This search goes through 13 crystals of space group P4mm that contain nitrogen until one reaches a transverse speed of sound of 4.5 km/s within 0.1 km/s. Calculations use PBEsol in the unnamed code, one candidate at a time.

Earlier calculations give the following values of volume per atom for the candidates.

```
candidate  volume per atom (Å³)
Nb2Si2CN                   11.4
Ti3VCN3                     9.2
Zr2Nb2CN                   14.8
Ti2TaWN2                   12.0
ZrHf2TiN4                  11.1
HfTi3CN3                   10.1
ZrHfTi2N4                  10.6
Nb2W2CN                    12.5
Hf2TaWN2                   14.0
TiNbCN                     10.2
ZrTi2NbN4                  10.3
Zr2TaWN2                   14.4
TiMoCN                      9.8
```

Among crystals of space group P4mm that contain nitrogen, a larger volume per atom has mostly gone with a lower transverse speed of sound in earlier results. The search uses this to pick candidates.

1. First, Ti2TaWN2 is calculated, giving a transverse speed of sound of 3.2 km/s.
2. Too low. The next candidate, TiMoCN, has a smaller volume per atom of 9.8 Å³ and gives 4.8 km/s.
3. From a linear estimate, the target lies at a volume per atom of about 10.2 Å³. Among the candidates left, TiNbCN is closest with 10.2 Å³, giving 5.4 km/s.
4. The result for TiNbCN moved away from the target, against the rule of thumb, so the volume per atom is not all that counts. Since the value is too high, we choose Nb2Si2CN, whose volume per atom is larger at 11.4 Å³. The result is 4.6 km/s.

It is the crystal that was looked for, found after four runs.